Search over uniaxial strain along z for a specified volume per atom of Ru (hcp)

This memo sets out a search for the uniaxial strain along z giving Ru (hcp) a volume per atom of 12.93 Å³ within 0.02 Å³, using PBEsol calculations in the unnamed code. The settings that can be calculated are -3, -2.5, -2, -1.5, -0.5, 0, +0.5, +1, +1.5, +2, +2.5 and +3 %. Values in between cannot be run.

The first run, at 0 %, gives 13.33 Å³. It is known that stretching a crystal usually gives it more volume. As the present value is too high, the next run uses -2.5 %, which returns 12.99 Å³.

A straight line through the last two runs reaches the target at about -2.94 %. The nearest available setting is -3 %, which gives 12.93 Å³. That is close enough to the target, and the search stops at this point.

The runs described above are listed below in the order in which they were carried out.

```
strain (%),volume per atom (Å³)
0,13.33
-2.5,12.99
-3,12.93
```